The aim is to find, among 11 films that contain sulfur, one with an electron affinity of 3.9 eV (tolerance 0.1 eV). Candidates are calculated one by one using PBE in VASP.

Values of band gap from earlier calculations are listed for every candidate below.

| candidate | crystal structure | film | band gap (eV) |
|---|---|---|---|
| Zr3Ti3S4O8(001) | – | 8 Å, S at the surface | 1.5 |
| Ge3TeSeS(010) | Cm | 8.0 Å | 0.8 |
| CsGaS2(001) | C2/c | 13.8 Å | 2.6 |
| Rh2S3(0001) | R-3c | 10.6 Å | 0.4 |
| Ge5Te3SeS(010) | Cm | 6.2 Å | 0.7 |
| Ga2Ag2TeS3(110) | – | 8 Å, Te at the surface | 1.7 |
| CaBe2CS(11-20) | P3m1 | 6.9 Å | 2.0 |
| Zn3SO2(100) | Imm2 | 3.5 Å | 2.5 |
| MgBe2Pb2S5(100) | C2/m | 6.4 Å | 0.8 |
| Al2SeS(100) | Pmn2_1 | 9.4 Å | 1.1 |
| SbAsTe2S(010) | C2/m | 8.1 Å | 1.0 |

For films that contain sulfur, earlier results link a larger band gap to a smaller electron affinity in most cases, so candidates were chosen with this in mind.

The search begins with Ge5Te3SeS(010), whose electron affinity comes out at 4.2 eV. Too high. Moving to a larger band gap, the search takes SbAsTe2S(010), at 1.0 eV, which returns 3.9 eV. This crystal meets the target within the tolerance, and the search finished after two runs.